MoSeS (P-6m2): biaxial strain in the (0001) plane for a specified mean nearest-neighbour distance

At which biaxial strain in the (0001) plane does MoSeS (P-6m2) have a mean nearest-neighbour distance of 2.4514 Å, within 0.0007 Å? This is determined with LDA calculations in VASP. Calculations can be set up at -0.75, 0, +0.75 and +1.5 % and at no other settings.

The search begins at 0 %, with a result of 2.4465 Å.

The value is too low. Since stretching a crystal usually moves its atoms apart, the next run uses +0.75 %, which gives 2.4513 Å. With this result inside the tolerance, the search ends. It took two runs.